The task was to determine at which thickness of a film with (010) faces MgZnCdO3 (Cm) has a band gap of 1.480 eV to within 0.010 eV. I answered it with PBEsol runs in VASP. The available settings are limited to 5, 6.6, 8.3 and 10 Å, and I have no runs at any other value.

I started at 8.3 Å and obtained 1.308 eV. The value is below the target. To find the direction, I tried 10 Å, which gave 1.260 eV. That moved away from the target. I turned to the other side and tried 6.6 Å, which gave 1.437 eV. The direction was right, the step too small. At 5 Å I obtained 1.484 eV. The result lies within the tolerance of the target, so no further runs are needed.